# Matching a target effective electron mass within crystals that contain mercury

The aim was to identify which of 15 crystals that contain mercury had an effective electron mass of 0.29 mₑ within 0.02 mₑ. Candidates were calculated one after the other with PBE in VASP.

Earlier calculations had provided the band gap for every candidate, as summarised in the following table.

<table>
<tr><th>candidate</th><th>band gap (eV)</th></tr>
<tr><td>HgWTeO6 (P-42_1m)</td><td>2.295</td></tr>
<tr><td>In2HgAs2Br2 (C2)</td><td>1.253</td></tr>
<tr><td>BeCd2HgTe4 (Pm)</td><td>0.563</td></tr>
<tr><td>MnHgS2 (Cm)</td><td>0.507</td></tr>
<tr><td>Mg3Hg3Se5S (Cm)</td><td>0.319</td></tr>
<tr><td>K2Hg3Ge2Te8 (C2)</td><td>0.696</td></tr>
<tr><td>MgZnCdHgSe4 (Aem2)</td><td>0.625</td></tr>
<tr><td>Mg2ZnHgTe3Se (Aem2)</td><td>0.851</td></tr>
<tr><td>ZnHgSn2O6 (R3)</td><td>0.554</td></tr>
<tr><td>Cd3HgSe2S2 (Cm)</td><td>0.297</td></tr>
<tr><td>Mg6HgTe7 (R3m)</td><td>0.809</td></tr>
<tr><td>ZnHgF4 (I4_1/amd)</td><td>1.567</td></tr>
<tr><td>Zn7HgS8 (P3m1)</td><td>1.541</td></tr>
<tr><td>HgPb3Se4 (R-3m)</td><td>0.393</td></tr>
<tr><td>Mg3Hg3SeS5 (Cm)</td><td>0.663</td></tr>
</table>

Previous results on crystals that contain mercury showed the band gap and the effective electron mass mostly rising together, those with a larger band gap having a larger effective electron mass. This guided the search.

We began with Mg3Hg3SeS5, which gave 0.10 mₑ.

The result fell short of the target, so a candidate with a larger band gap was calculated next. For In2HgAs2Br2, with 1.253 eV, the result was 0.29 mₑ.

This value fell within the tolerance, so the crystal was accepted and the search was concluded.